## Share of Se replaced by S needed for a target density in Cd4TeSe3 (Cm)

At which share of Se replaced by S does the density of Cd4TeSe3 (Cm) reach 5.405 g/cm³, within 0.030 g/cm³? Calculations with r2SCAN in VASP answer this. The data set covers 0, 33.3, 66.7 and 100 % and no other settings.

First run: at 100 %, 5.046 g/cm³.

The first run used a setting at one end of the range. Its result was too low. Only settings on one side are left. The next run uses 66.7 % and gives 5.232 g/cm³.

A straight line through the last two runs reaches the target at about 36 %. The nearest available setting is 33.3 %. It gives 5.397 g/cm³.

This is close enough to 5.405 g/cm³. The search is complete.